Using PBE in VASP, the pressure was adjusted from run to run to bring the volume per atom of AlIn2As2P (Cm) to 25.5 Å³, within 0.1 Å³. The available settings are limited to 0, 2, 4 and 8 GPa.

Starting at 8 GPa, the value obtained is 23.6 Å³.
It is known that pressure lowers the volume per atom. As the value at this point was too low, 2 GPa was chosen next and returned 25.5 Å³.
That lies close enough to 25.5 Å³, and the search stops after two runs.